We sought the biaxial strain in the (100) plane at which the minimum direct gap of Ge2SnTe3 (Cm) reaches 0.439 eV, within 0.007 eV, using r2SCAN calculations in VASP. Structural relaxation had been carried out beforehand with PBE. Only the settings -3, -2, -1 and 0 % are accessible in the present set of runs.

We started at 0 %, which gives 0.480 eV. −1 % was tried next, because the first run, made at the end of the range of settings, gave a value that was too high and left candidates on one side only. It gave 0.441 eV. Since this result is within the tolerance, no further runs were needed. In total, the search took two runs.